This section describes a search among 9 crystals that contain gallium for a band gap of 4.2 eV, with a tolerance of 0.2 eV. Calculations are performed with HSE03 in the unnamed plane-wave code, one candidate at a time. Prior to these calculations, all structures were relaxed with PBEsol.

The following table gives the known mean atomic mass of every candidate.

| candidate | structure | mean atomic mass (u) |
|---|---|---|
| ScAlGa2O6 | Cm | 30.7 |
| Ga2InAsP2 | Imm2 | 65.2 |
| GaP | rock salt | 50.3 |
| AlGa5SbAs5 | P3m1 | 72.7 |
| GaP | zinc blende | 50.3 |
| AlGa3In2As6 | C2 | 76.3 |
| ZnGa2O4 | spinel | 38.4 |
| Ga2AsP | R3m | 61.3 |
| Ga2SbAs | P-4m2 | 84.0 |

In earlier results for crystals that contain gallium, the band gap is mostly smaller when the mean atomic mass is higher. The selection of candidates is based on this. The calculation of AlGa3In2As6 is carried out first and gives 1.0 eV. The last result falls short of the target. A candidate with a lower mean atomic mass is therefore calculated: GaP (rock salt) (50.3 u), which yields 0.0 eV. The result for GaP (rock salt) moved away from the target, contrary to the rule of thumb, which shows that the mean atomic mass is not the only factor. The search is continued. A lower mean atomic mass is sought in the next candidate because the last result lies below the target. This leads to ScAlGa2O6, with 30.7 u, which gives 4.6 eV. Drawing a straight line through the last two points, the target should sit near a mean atomic mass of 32.4 u. ZnGa2O4 is nearest among those left, with 38.4 u, and comes out at 4.1 eV. The search is complete after four runs: ZnGa2O4 gives 4.1 eV, which meets the target of 4.2 eV.